The goal is a change in volume per atom of -1.46 %, within 0.10 %. There are 12 ruthenium-doped crystals to choose from, and each is calculated with r2SCAN+D3(BJ) in the unnamed plane-wave code only when needed. The table below lists the distance to the site's neighbours of every candidate, taken from earlier calculations.

| candidate | crystal structure | defect | mean distance to neighbours (Å) |
|---|---|---|---|
| SnS2 | Fd-3m | Ru-doped, cell of 24 atoms | 2.40 |
| InAs | zinc blende | Ru-doped, cell of 32 atoms | 2.37 |
| Cu2ZnSnS4 | I-4 | Ru-doped, cell of 40 atoms | 2.30 |
| MoSe2 | P6_3/mmc | Ru-doped, cell of 24 atoms | 2.50 |
| V2O5 | Pmmn | Ru-doped, cell of 28 atoms | 1.88 |
| GaN | zinc blende | Ru-doped, cell of 32 atoms | 2.01 |
| InSe | P6_3/mmc | Ru-doped, cell of 32 atoms | 2.45 |
| HfSiO4 | I4_1/amd | Ru-doped, cell of 48 atoms | 1.85 |
| LiTaO3 | R3c | Ru-doped, cell of 40 atoms | 2.12 |
| ZrO2 | P2_1/c | Ru-doped, cell of 24 atoms | 2.14 |
| Ge | diamond | Ru-doped, cell of 54 atoms | 2.38 |
| Al2O3 | R-3c | Ru-doped, cell of 70 atoms | 2.02 |

The choice is guided by earlier results for ruthenium-doped crystals, where a smaller change in volume per atom is mostly found together with a larger distance to the site's neighbours. As a first candidate, Ru-doped ZrO2 gives -0.57 %. With the value above the target, Ru-doped Cu2ZnSnS4 is chosen for its larger distance to the site's neighbours of 2.30 Å. It yields -0.14 %. Contrary to the rule of thumb, the result for Ru-doped Cu2ZnSnS4 lies further from the target, which shows that distance to the site's neighbours is not all that matters. We carry on. Since the result is too high, we pick a crystal with a larger distance to the site's neighbours, namely Ru-doped InSe (2.45 Å), and get -1.62 %. Next, a linear estimate from the last two results gives a distance to the site's neighbours of about 2.43 Å, so Ru-doped SnS2 (2.40 Å) is calculated. It gives -1.54 %. The search among the candidates therefore ends with this crystal, whose result lies within the tolerance.